The share of N replaced by P is sought at which the lattice parameter a of Li2CN2 (I4/mmm) comes to 4.27 Å, to within 0.08 Å. Runs use PET-OMat-S with UPET 0.3.1. The answer is limited to the computed settings, which are 0, 25, 50, 75 and 100 %.

At 50 %, the starting point, the result is 4.43 Å. The value is above the target. With one point the direction is unknown, so the next run is at 0 %, giving 3.69 Å. The results at 0 % and 50 % enclose the target, so the search continues at 25 %, with 4.05 Å. Between the neighbouring settings 25 % and 50 %, the result crosses the target of 4.27 Å, but both values miss the tolerance. Closest is 50 %, giving 4.43 Å. A straight line through the two results meets the target at roughly 39 %.

The table that follows lists each run described above, in order.

```
share replaced (%),a (Å)
50,4.43
0,3.69
25,4.05
```